The question is this. At what biaxial strain in the (0001) plane does the volume per atom of Ge3Sn3N8 (P-6) reach 14.93 Å³, within 0.04 Å³? We answer it with PBE calculations in VASP. The available settings are 0, +1, +2 and +3 %. No others can be run.

At 0 %, the starting point, the value is 14.69 Å³. The current value is too low. It is known that stretching a crystal usually gives it more volume. This points towards +2 %, which gives 15.19 Å³.

A linear estimate from the last two points puts the target near +1.0 %. We run at +1 %, the closest setting on offer, and get 14.94 Å³. That lies within the tolerance. The search is complete after three runs.